# The ionisation energy of films with (110) faces that contain oxygen: a screening

Calculations with LDA in VASP, one candidate at a time, should find which of 13 films with (110) faces that contain oxygen has an ionisation energy of 7.898 eV within 0.100 eV. Before these calculations, the crystal structures were relaxed with r2SCAN. Earlier calculations give the band gap of each candidate, as the following table lists.

```
candidate      crystal structure    film  band gap (eV)
BSbO4(110)              I4_1/amd   6.7 Å           1.48
HfSnO4(110)               I4_1md   7.3 Å           2.27
Ba2MgSO6(110)              Fm-3m  11.0 Å           1.16
TaAlO4(110)               I4_1md   4.6 Å           3.82
SiGeO4(110)               C222_1  15.0 Å           4.19
ThSiO4(110)             I4_1/amd  10.1 Å           4.12
Li2VO2F(110)                C2/m   7.9 Å           0.44
SnSiO4(110)               C222_1  15.4 Å           2.56
HfSiO4(110)             I4_1/amd   9.3 Å           4.37
NbBiO4(110)               Cmc2_1  11.3 Å           2.54
SiO2(110)                 rutile   8.9 Å           3.59
YAsO4(110)              I4_1/amd  10.0 Å           3.51
MgZnO2(110)               P4/mmm  12.7 Å           1.33
```

Earlier results for films with (110) faces that contain oxygen show that those with a larger band gap mostly have a higher ionisation energy, and this guides the choice of the next candidate.

A first calculation for MgZnO2(110) yields 4.856 eV. The value falls short, so the search moves to a larger band gap. TaAlO4(110), at 3.82 eV, returns 8.269 eV. This is too high, so the next candidate has a smaller band gap: YAsO4(110), with 3.51 eV. It gives 7.884 eV. With this result, the search has found the crystal it needs.